# Strain along [111] under uniaxial stress as a control on the maximum zone-centre phonon frequency without LO shift of BN (zinc blende)

The target is a maximum zone-centre phonon frequency without LO shift of 1133.9 cm⁻¹ for BN (zinc blende), within 4.0 cm⁻¹. We calculate with PBEsol in VASP 6.6.1 to locate the strain along [111] under uniaxial stress that gives it. Runs are available at -3, -1.5, 0, +1.5 and +3 % and at no other setting.

At 0 %, the first calculation yields 1047.3 cm⁻¹. This is too low, and one run does not show which way to go, so we try -1.5 % next. It gives 1091.8 cm⁻¹.

A straight line through the last two runs reaches the target at about -2.9 %. The nearest available setting, -3 %, gives 1134.3 cm⁻¹. That meets the target of 1133.9 cm⁻¹ within the tolerance, and the search stops after three runs.

The table below lists every run described above, in the order we carry them out.

```
strain (%)  max. phonon at Γ, no LO shift (cm⁻¹)
0                                         1047.3
-1.5                                      1091.8
-3                                        1134.3
```